**A chosen mean nearest-neighbour distance sought among crystals of space group Cm**

Among 12 crystals of space group Cm, one with a mean nearest-neighbour distance of 2.7031 Å, within 0.0300 Å, was to be found. Candidates were calculated one at a time with r2SCAN in VASP. The candidates are listed below together with their mean atomic mass, known from before.

```
candidate     mean atomic mass (u)
Li2SnTe3                     85.90
ZrTiN2                       41.78
ZrHfSN2                      65.96
AlInP2                       50.94
HfW2MoSi5                    86.95
Al3In2As4P                   64.12
GaIn4Sb4As                  109.10
Ga3In2Sb4As                 100.08
AlGa7N8                      39.19
HfPt2TeSe3S2                110.81
ScGa3O6                      35.01
Cd6TeSe2S3                   88.02
```

For crystals of space group Cm, a higher mean atomic mass has been found in earlier results to go mostly with a larger mean nearest-neighbour distance. The choice was guided by this.

For Al3In2As4P, the first candidate, the mean nearest-neighbour distance came out as 2.4549 Å. Too low, so the search moved to a higher mean atomic mass, choosing Cd6TeSe2S3 at 88.02 u. It gave 2.6025 Å. A linear estimate from the last two results places the target at a mean atomic mass of about 104.31 u. The nearest remaining candidate is Ga3In2Sb4As, at 100.08 u, which gave 2.6178 Å. To bring the result up, GaIn4Sb4As was taken next, as its mean atomic mass of 109.10 u is higher. It gave 2.6957 Å. With this value the target of 2.7031 Å is reached within the tolerance, and this crystal was taken as the answer after four runs.